Which biaxial strain in the (001) plane gives Si3GeO8 (Pmmm) a minimum direct gap of 5.53 eV? The tolerance is 0.03 eV. Runs with HSE06@PBE in GPAW settle this. Relaxation of the structures was done separately, with PBEsol. Each run must use one of the settings 0, +0.8, +1.6 and +2.4 %.

Run one is at +0.8 %. It gives 5.76 eV. The target is lower. With one run only, the way to go is unclear. The next run is at 0 %. It gives 5.98 eV.

A straight line through the two latest points reaches the target at roughly +1.64 %. The setting +1.6 % comes closest. The run there gives 5.54 eV. The result matches the target of 5.53 eV within the tolerance. The search stops after three runs.